**Formation energy of crystals of space group C2: search for a target value**

The formation energy was to come to -2.7508 eV/atom, within 0.1000 eV/atom, for one of 14 crystals of space group C2. The candidates were calculated singly with PBE in the unnamed plane-wave code.

Each candidate's mean nearest-neighbour distance, known from previous calculations, is shown in the table below.

| candidate | mean nearest-neighbour distance (Å) |
|---|---|
| PdPt5Si3 | 2.4827 |
| CoNiCuRh | 2.5032 |
| SrAg4PbO4 | 2.1389 |
| YSc2AlSi4O14 | 1.7181 |
| Au9HgSn2 | 2.9153 |
| Si2Ge3Sn6Pb | 2.6741 |
| In2AsP | 2.6117 |
| TaNb3P4 | 2.5384 |
| Au4N3Cl3 | 2.1383 |
| Ga2AsP | 2.4165 |
| Al2AsP | 2.4145 |
| CdSi2SnO7 | 1.7312 |
| SiGe3Sn6Pb2 | 2.7163 |
| LaB3O6 | 1.4809 |

The choice was guided by earlier results for crystals of space group C2, in which a larger mean nearest-neighbour distance mostly went with a higher formation energy.

First, SrAg4PbO4 was calculated: -0.8470 eV/atom. Too high, so the search moved to a smaller mean nearest-neighbour distance, choosing LaB3O6 at 1.4809 Å. It gave -2.7261 eV/atom. The target was met by LaB3O6, at -2.7261 eV/atom, after two runs.